To find the biaxial strain in the (0001) plane at which AlGa5In2N8 (P3m1) has an in-plane stress of 3.647 GPa (within 0.500 GPa), I ran PBE calculations in Quantum ESPRESSO. We can run the calculations at -1.6, -0.8, +0.8 and +1.6 % and at no other setting.

I started at −0.8 %, which gives −2.771 GPa.
So far the value is too low. The next setting follows from the fact that more stretching needs more tensile stress, which points to +1.6 %. Its result is 5.025 GPa.
From the last two runs, a linear estimate lands at about +1.18 %. At +0.8 %, the closest setting available, the result is 2.596 GPa.
Settings +0.8 % and +1.6 % are neighbours, and their results enclose 3.647 GPa. Neither is close enough. The nearest result is 2.596 GPa, from +0.8 %. Drawing a straight line between the two, the target would be reached near +1.15 %.